Goal: find the strain along [100] under uniaxial stress that gives Sn2SeS3 (Imm2) a band gap of 0.70 eV, to within 0.01 eV. Each run is an LDA calculation in VASP 6.6.1. Geometries were taken from an earlier relaxation with r2SCAN. The available settings are -2.4, -1.2, 0, +1.2 and +2.4 %. No other settings can be run.

We start at 0 %. The result is 0.61 eV. Below target. With only one run the direction is unclear, so we test -1.2 %, which gives 0.51 eV. From the last two runs, a straight line hits the target at roughly +1.1 %. At +1.2 %, the closest setting, the result is 0.70 eV. The result meets the tolerance. We stop here.